Task for Sr3Ir2O7 (Ccce): tune the strain along [100] under uniaxial stress until the density hits 8.04 g/cm³, within 0.01 g/cm³. All runs use PBEsol in the unnamed plane-wave code. The setup allows runs at -2, -1, 0, +1 and +2 % and at no other settings.

We start at 0 % and get 8.08 g/cm³.
The value so far is too high. Since stretching a crystal usually lowers its density, the next run moves to +2 %, which gives 8.04 g/cm³.
The result falls within the tolerance, and the search ends.